In search of the right biaxial strain in the (001) plane: the volume per atom of Ba2ZrTiO6 (P4/mmm)

Calculations with rigid-ion Morse, performed in LAMMPS, are used to locate the biaxial strain in the (001) plane at which Ba2ZrTiO6 (P4/mmm) has a volume per atom of 13.34 Å³, within 0.04 Å³. Calculations are available only at the following settings: -4.5, -3, -1.5 and 0 %.

The first run, at -1.5 %, gives 13.59 Å³. It is well established that stretching a crystal usually gives it more volume. As the current result was too high, the setting -4.5 % was the sensible next choice, and it returned 13.11 Å³.

On a linear estimate from the last two runs, the target lies near -3.1 %. The nearest setting on offer is -3 %, with a result of 13.34 Å³. The result falls within the tolerance, which concludes the search.